**Lattice parameter a of ZnPbTeS (P4/mmm) as a function of pressure**

This search looks for the pressure that gives ZnPbTeS (P4/mmm) a lattice parameter a of 4.0438 Å, with a tolerance of 0.0020 Å. All runs use PET-MAD-S 1.6 in UPET 0.3.1. The available settings are limited to 0, 0.5, 1 and 1.5 GPa.

A first calculation at 1.5 GPa yields 4.0305 Å. It is known that pressure usually shortens the lattice parameters. The value so far being too low, 0.5 GPa was chosen next and gave 4.0499 Å. A straight line through the last two runs reaches the target at about 0.81 GPa. The nearest available setting, 1 GPa, gives 4.0401 Å. Between the adjacent settings 0.5 GPa and 1 GPa, the result passes the target of 4.0438 Å. Both values miss the tolerance. The best available is 1 GPa, giving 4.0401 Å. Interpolating linearly, the target would be reached at about 0.81 GPa.